Screening of crystals of four elements for maximum zone-centre phonon frequency without LO shift

Calculations with PET-MAD-S 1.6+D3(BJ) in UPET are used to search 14 crystals of four elements for a maximum zone-centre phonon frequency without LO shift of 154.33 cm⁻¹, within 20.00 cm⁻¹. One candidate is calculated at a time.

For each candidate, the bulk modulus is already known from previous calculations and is listed below.

\begin{tabular}{lr}
\hline
candidate & bulk modulus (GPa) \\
\hline
Zn3CdSeS3 (P3m1) & 69.0 \\
Ga2In4Se5S (Cm) & 30.7 \\
In3SbAsP (Pm) & 55.4 \\
Al3SbAsP (Cm) & 66.0 \\
InBAsN (P-6m2) & 68.5 \\
Zn5TeSeS3 (Imm2) & 68.3 \\
YScInN3 (I4mm) & 178.6 \\
MgZn2CdTe4 (Pm) & 43.3 \\
WMoTe2S2 (Cm) & 51.5 \\
Zn2Cd3Se2S3 (R3m) & 60.7 \\
ZrPtSn2Se8 (P2/m) & 33.8 \\
GaCd2CuS4 (I-42m) & 70.6 \\
YSc2Al2N5 (C2/m) & 199.2 \\
Tl2Pt4Bi3I3 (Cm) & 29.5 \\
\hline
\end{tabular}

Among crystals of four elements, a higher bulk modulus has in earlier results mostly gone with a higher maximum zone-centre phonon frequency without LO shift. The choice of candidates is guided accordingly.

1. The first candidate is Ga2In4Se5S, whose maximum zone-centre phonon frequency without LO shift comes out as 315.35 cm⁻¹.
2. To lower the result, the next crystal has a lower bulk modulus: Tl2Pt4Bi3I3, at 29.5 GPa. Its calculation gives 153.50 cm⁻¹.

The crystal sought has thus been found after two runs.